We search for the strain along [001] under uniaxial stress that brings the maximum zone-centre phonon frequency without LO shift of Be12Pt (I4/mmm) to 635.8 cm⁻¹. The tolerance is 2.0 cm⁻¹. All runs use CHGNet 0.3.0 in the chgnet package. Calculations can be done for 0, +0.75, +1.5 and +2.25 % and for no other setting.

We start at 0 %. The result is 669.6 cm⁻¹.

The first run at an extreme setting gave a value that was too high. This leaves settings on one side only. We therefore try +1.5 %. The result is 646.8 cm⁻¹.

Drawing a straight line through the last two results gives about +2.22 %. The nearest setting we can use is +2.25 %. There the value is 635.4 cm⁻¹.

This is within the tolerance of the target, 635.8 cm⁻¹. The search ends here, after three runs.